Screening films that contain yttrium for a target band gap

Calculations with PBEsol in Quantum ESPRESSO were made, one candidate at a time, to find which of 10 films that contain yttrium reached a band gap of 3.586 eV, within 0.100 eV. The mean nearest-neighbour distance of each candidate was already known from earlier calculations and is listed below.

```
candidate        crystal structure                   film  mean nearest-neighbour distance (Å)
YAlO3(100)                    Pnma                 10.7 Å                               1.9436
Y3Ru(010)                     Pnma                  9.1 Å                               2.7499
YSb(001)                 rock salt                  9.2 Å                               3.0100
Ba2YNbO6(110)                Fm-3m                 11.9 Å                               2.1486
Y2ScAlO6(11-20)                  –  8 Å, O at the surface                               1.9654
Y2ScInN4(110)                 P4mm                  9.5 Å                               2.2591
YSc2In3N6(100)                C2/m                  9.8 Å                               2.1656
KYF4(11-20)                   R-3m                  7.9 Å                               2.2360
YN(110)                  rock salt                 10.3 Å                               2.2674
YAl2InN4(11-20)                R3m                  7.8 Å                               2.0431
```

For films that contain yttrium, a larger mean nearest-neighbour distance had mostly coincided with a smaller band gap in earlier results, so candidates were selected with this in mind.

The first candidate was YAl2InN4(11-20), whose band gap came out as 0.820 eV.

The value fell short of the target, and YAlO3(100), whose mean nearest-neighbour distance of 1.9436 Å was smaller, was calculated next. It gave 3.586 eV.

This was the crystal that had been sought, and the search ended there.